## Target formation energy in crystals with the fluorite structure: a candidate search

The search is for a crystal among 11 crystals with the fluorite structure whose formation energy is -0.39 eV/atom within 0.05 eV/atom. Calculations with WC in Quantum ESPRESSO are done for one candidate at a time. Values of volume per atom known from earlier calculations are listed below for each candidate:

```json
[
  {"candidate": "AlMo2", "volume per atom (Å³)": 17.21},
  {"candidate": "GaIn2", "volume per atom (Å³)": 25.15},
  {"candidate": "ZnIn2", "volume per atom (Å³)": 22.99},
  {"candidate": "RuSi2", "volume per atom (Å³)": 14.97},
  {"candidate": "CoMo2", "volume per atom (Å³)": 15.25},
  {"candidate": "CoSi2", "volume per atom (Å³)": 12.56},
  {"candidate": "SrH2", "volume per atom (Å³)": 16.00},
  {"candidate": "NiSi2", "volume per atom (Å³)": 13.14},
  {"candidate": "WSi2", "volume per atom (Å³)": 16.71},
  {"candidate": "ZnGa2", "volume per atom (Å³)": 17.78},
  {"candidate": "SiO2", "volume per atom (Å³)": 7.87}
]
```

Since earlier results for crystals with the fluorite structure show that a higher formation energy is mostly found together with a larger volume per atom, the candidates were chosen accordingly.

GaIn2 was calculated first and gives 0.05 eV/atom. This is too high, so a crystal with a smaller volume per atom is taken next: ZnIn2, with a volume per atom of 22.99 Å³. It gives 0.04 eV/atom. To bring the result down, ZnGa2 was tried, having a smaller volume per atom of 17.78 Å³. It gives 0.02 eV/atom. The value is too high. A candidate with a smaller volume per atom, RuSi2 at 14.97 Å³, was calculated next and yields -0.28 eV/atom. Taking the last two results as a straight line, the target corresponds to a volume per atom of roughly 13.94 Å³. NiSi2 (13.14 Å³) is the nearest remaining candidate, and -0.42 eV/atom is obtained for it. The search therefore stops here, since this is the crystal that was sought.